# Dependence of the density of Si2N2O (Cmc2_1) on biaxial strain in the (010) plane

The aim is to find the biaxial strain in the (010) plane for which Si2N2O (Cmc2_1) has a density of 2.86 g/cm³, to within 0.01 g/cm³. Calculations with PBE, carried out in Quantum ESPRESSO, serve this purpose. For this purpose, computations are limited to the values -3, -1.5, 0, +1.5 and +3 %.

At +3 %, the first run produces a value of 2.61 g/cm³. The result so far is too low. The relation that stretching a crystal usually lowers its density determines the side on which the search continues, and the calculation at 0 % yields 2.73 g/cm³. The last two runs, joined by a straight line, indicate the target at roughly -3.2 %. The closest setting that can be used is -3 %, where the result is 2.86 g/cm³. With this result the target of 2.86 g/cm³ is met within the tolerance, and the search is complete.